On the choice of thickness of a film with (111) faces for a specified band gap in K2Te (antifluorite)

This section determines, by calculation with HSE06@PBE in GPAW 26.7.0, the thickness of a film with (111) faces that gives K2Te (antifluorite) a band gap of 2.751 eV to within 0.001 eV. The structures used here are those obtained earlier by relaxation with r2SCAN. At settings other than 4.8, 9.5, 14.3 and 19 Å, no runs could be done.

The search begins at 4.8 Å, where the result is 2.595 eV.
Since the search began at an end of the range and the result there is too low, only one side of the range is left to examine. The calculation at 14.3 Å gives 2.751 eV.
Since this value satisfies the tolerance, the search terminates after two runs.